Pressure as a route to a target elastic constant C44 in HfO2 (P4_2/nmc)

Which pressure gives HfO2 (P4_2/nmc) an elastic constant C44 of 49 GPa, within 2 GPa, is determined here by calculations with PET-OMAD-S in UPET 0.3.1. Runs could be performed at 0, 2.5, 5 and 7.5 GPa and at no other settings.

At 0 GPa, the first run yields 28 GPa. With the first run placed at the extreme end of the range and its result too low, the search could only move in one direction. 2.5 GPa was therefore tried next, giving 38 GPa. By a linear estimate from the last two runs, the target lies at about 5.2 GPa. At 5 GPa, the nearest setting available, the value is 48 GPa. The result falls within the tolerance, which concluded the search.